The aim was to find the biaxial strain in the (0001) plane at which LiO (P6_3/mmc) attained a minimum direct gap of 5.263 eV within 0.005 eV. Calculations were performed with PBE0@PBE in GPAW 26.7.0. The crystal structures had been relaxed with PBEsol before these calculations. Only the settings -1.5, -0.75, 0, +0.75 and +1.5 % were available for the calculations.

The first run, at 0 %, gave 5.227 eV. As the value lay below the target and its dependence on the setting was not yet known, a second point at -1.5 % was calculated. It gave 5.171 eV.

A straight line through the last two runs reached the target at about +0.96 %. The nearest available setting, +0.75 %, gave 5.248 eV. A linear estimate based on the last two runs gave about +1.19 %, and the next calculation was made at the nearest setting, +1.5 %. It gave 5.266 eV. The target of 5.263 eV was thus met within the tolerance, and no further runs were made.